The search covered 13 crystals of space group P3m1 that contain sulfur, and the aim was a band gap of 2.6 eV, within 0.1 eV. The band gap was obtained for each candidate in turn with r2SCAN in GPAW. Relaxation of the crystal structures had been carried out earlier, with PBEsol.

For every candidate, the mean atomic mass had been known beforehand. The values are given below.

```
candidate	mean atomic mass (u)
ZnCdSeS	72
Zn6SeS5	53
Hg6SeS5	120
InAuS2	94
CuInS2	61
Cd3HgSeS3	89
Zn5HgS6	60
Mg3Zn2CdS6	42
Zn2HgTeS2	87
Zn4SeS3	55
Zn3BeSeS3	48
Mg3Se2S	44
MnCdS2	58
```

Among crystals of space group P3m1 that contain sulfur, a higher mean atomic mass had mostly gone with a smaller band gap in earlier results. The choice of candidates followed this trend.

The search began with CuInS2, which gave 0.0 eV. Too low a value led to Mg3Zn2CdS6, whose mean atomic mass of 42 u was lower. The calculation gave 2.6 eV. It was thus the crystal that had been looked for, with a result matching the target of 2.6 eV.